Screening crystals that contain fluorine for a set value of band gap

Candidates from a set of 8 crystals that contain fluorine are calculated in turn, with PBE in Elk, until one has a band gap within 0.100 eV of 3.976 eV. The crystal structures were relaxed beforehand with PBEsol.

Listed below is the mean atomic mass, already available, for each candidate.

| candidate | mean atomic mass (u) |
|---|---|
| CaF2 (fluorite) | 26.02 |
| BaCdBiF (P4/nmm) | 119.43 |
| CaClF (P4/nmm) | 31.51 |
| CsF (rock salt) | 75.95 |
| SrClF (P6_3/mmc) | 47.36 |
| MnF2 (rutile) | 30.98 |
| KLaF4 (P-6m2) | 42.33 |
| CsNaF2 (P4/mmm) | 48.47 |

For crystals that contain fluorine, earlier results indicate that the band gap is mostly smaller where the mean atomic mass is higher. This serves as a guide.

The calculation for CaClF, the first candidate, yields 5.639 eV. Since the value is too high, the search moves to a higher mean atomic mass. CsNaF2, with 48.47 u, gives 4.011 eV. This crystal fulfils the condition. The search ends after two runs.